The task is to find the thickness of a film with (11-20) faces at which the band gap of ZnHg2SeS2 (P3m1) reaches 1.83 eV, within 0.04 eV. This is answered by calculations with r2SCAN+D3(BJ)-ATM in the unnamed plane-wave code. The geometries used here come from a relaxation carried out beforehand with PBE. The settings for which runs can be made are limited to 4.2, 6.2, 8.3 and 10.4 Å. Values between or beyond these cannot be calculated.

The first run, at 8.3 Å, gives 1.26 eV. This value is too low. Since a single run does not show in which direction to move, a second run is made at 6.2 Å. It gives 1.43 eV.

The last step went in the right direction but not far enough, so the next run is made further on, at 4.2 Å. It gives 1.83 eV. This result is acceptable within the tolerance, which ends the search.